This search looks for the biaxial strain in the (001) plane that gives SnSiO4 (Cmmm) a minimum direct gap of 3.898 eV. The tolerance is 0.040 eV. Each run uses G0W0@PBEsol in VASP 6.6.1. The geometries were not relaxed in these runs. They had been relaxed with PBEsol before. Settings are fixed in advance. They are -2, -1, 0, +1 and +2 %, and runs are possible at these only.

The opening run uses 0 %. It yields 4.167 eV. The value is too high. With only one run, the right direction is unclear. The second run, at -2 %, gives 4.573 eV. A linear estimate from the last two runs points to about +1.3 %. The closest setting that can be used is +1 %. The result there is 3.976 eV. The last step closed part of the gap. Going further, to +2 %, gives 3.789 eV. The target, 3.898 eV, sits between two neighbouring settings. These are +1 % and +2 %. Each result is outside the tolerance. +1 % gives the nearer value, 3.976 eV. Interpolating between them gives roughly +1.4 %.